### A search among crystals of space group Cm that contain oxygen for a chosen effective electron mass

The task: among 8 crystals of space group Cm that contain oxygen, find one with an effective electron mass of 0.328 mₑ, within 0.020 mₑ. Each candidate is calculated in turn with r2SCAN in VASP. Below is the minimum direct gap of each candidate, taken from earlier calculations.

| candidate | minimum direct gap (eV) |
|---|---|
| Sc2Cd3SnO8 | 1.6 |
| MgZn4CdO6 | 1.1 |
| ZrTi2GeO8 | 3.3 |
| Mg2SiSnO6 | 3.0 |
| HfIn4Si2GeO14 | 3.2 |
| LaAl2Bi5O12 | 3.2 |
| YAlO3 | 2.8 |
| ZrSi2GeO8 | 4.8 |

Earlier results for crystals of space group Cm that contain oxygen show a trend. Those with a larger minimum direct gap mostly have a larger effective electron mass. This guides the choice.

The search begins with HfIn4Si2GeO14. It gives 0.358 mₑ. That is too high. So a crystal with a smaller minimum direct gap comes next: YAlO3, whose minimum direct gap is 2.8 eV. It gives 0.790 mₑ. YAlO3 did not follow the trend. Its result lies further from the target. Clearly minimum direct gap is only part of the picture. The search goes on. To bring the value down, a candidate with a smaller minimum direct gap was needed. The choice was MgZn4CdO6, at 1.1 eV, and its result was 0.195 mₑ. Linear estimate: minimum direct gap near 1.5 eV. Of the remaining crystals, Sc2Cd3SnO8 is closest (1.6 eV). The calculation gives 0.327 mₑ. That is close enough to 0.328 mₑ. The search ends after four runs.